We want to find the biaxial strain in the (10-10) plane that brings the in-plane stress of Ta4Ru2C3N3 (P-62m) to -19.51 GPa, with a tolerance of 2.00 GPa, using PET-OMAD-S calculations in UPET. In this exercise the calculations can be carried out only at the settings -3, -1.5, +1.5 and +3 %, so the answer must be chosen from among these values.

We begin at +1.5 % and obtain 8.62 GPa. So far the value is too high. Since more stretching needs more tensile stress, the next setting should lie on the side that corrects this, and we therefore try -1.5 %, which gives -10.19 GPa.

A straight line through the last two runs reaches the target at about -3.0 %. The nearest available setting is -3 %, and it gives -20.55 GPa. That is close enough to -19.51 GPa to meet the tolerance, and the search is therefore finished.